**Adjusting biaxial strain in the (001) plane to reach a chosen maximum zone-centre phonon frequency without LO shift in Cu2GePbS4 (I-4)**

Calculations with r2SCAN in the unnamed code were used to find the biaxial strain in the (001) plane that brought the maximum zone-centre phonon frequency without LO shift of Cu2GePbS4 (I-4) to 339.3 cm⁻¹, within 0.7 cm⁻¹. Only the settings -2.4, -1.2, 0, +1.2 and +2.4 % were available for runs.

Started at 0 %. Result: 342.9 cm⁻¹. Since the value was too high and one run gave no direction, the next run was placed at +2.4 %. Result: 335.8 cm⁻¹. A straight line through the last two runs reached the target at about +1.2 %. The nearest available setting was +1.2 %, which gave 339.2 cm⁻¹. The result lay within the tolerance, so the search stopped there.